Crystals of space group P3m1 screened for a target mean nearest-neighbour distance

We look for a crystal with a mean nearest-neighbour distance of 2.047 Å, within 0.030 Å, among 12 crystals of space group P3m1. Candidates are calculated one at a time with PET-OMat-S, using UPET 0.3.1. Below is a table of the candidates and their known mean atomic mass.

```
candidate	mean atomic mass (u)
AuPdSn2	135.2
Zr5TaC4	68.5
Ti2Si3C5	24.0
Mg6Cd2Se3S5	48.0
Cd2Hg6Se3S5	114.1
MgSiP2	28.6
HfNb2CN2	67.4
InAu2SnSb	149.8
TiTaW	137.6
Ti2SiCN2	27.3
In2Ni2Ag	91.0
TiMoSi	57.3
```

Among crystals of space group P3m1, a higher mean atomic mass has mostly gone together with a larger mean nearest-neighbour distance in earlier results, and the search uses this to choose the next candidate.

1. A first calculation for AuPdSn2 gives a mean nearest-neighbour distance of 2.788 Å.
2. This is too high, so the next candidate has a lower mean atomic mass: Ti2Si3C5, whose mean atomic mass is 24.0 u. It gives 1.932 Å.
3. A linear estimate puts the target at a mean atomic mass of about 38.9 u. Of the remaining crystals, Mg6Cd2Se3S5 comes closest with 48.0 u, and its calculation gives 2.508 Å.
4. A straight line through the last two results puts the target at a mean atomic mass of about 28.8 u. Of the candidates left, MgSiP2 comes nearest, at 28.6 u, and it gives 2.293 Å.
5. The result is above the target. We therefore move to a crystal with a lower mean atomic mass, namely Ti2SiCN2 (27.3 u), which gives 2.035 Å.

This crystal meets the requirement, and the search ends here.